### A search of crystals of space group P3m1 that contain nitrogen by maximum zone-centre phonon frequency without LO shift

Among 10 crystals of space group P3m1 that contain nitrogen, I searched for one with a maximum zone-centre phonon frequency without LO shift of 997.76 cm⁻¹, within 20.00 cm⁻¹. The calculations used r2SCAN in VASP 6.6.1, one candidate per run. From earlier calculations we have the volume per atom for each candidate:

```
candidate  volume per atom (Å³)
GaB2PN2                   9.768
InBSbN                   17.397
ScIn3N4                  15.334
Ga2PN                    15.631
YScIn2N4                 15.826
ScAl2GaN4                11.644
GaBPN                    11.810
AlBN2                     8.217
Ga2SbN                   18.920
AlB2PN2                   9.561
```

For crystals of space group P3m1 that contain nitrogen, earlier results link the two properties in opposite directions. Those with a larger volume per atom mostly have a lower maximum zone-centre phonon frequency without LO shift. I picked candidates on that basis.

The search began with ScAl2GaN4. That gives 796.90 cm⁻¹. The value is too low. Next came AlB2PN2, with a smaller volume per atom of 9.561 Å³. That gives 982.63 cm⁻¹. So AlB2PN2 fits, with a result of 982.63 cm⁻¹. I needed two runs to get there.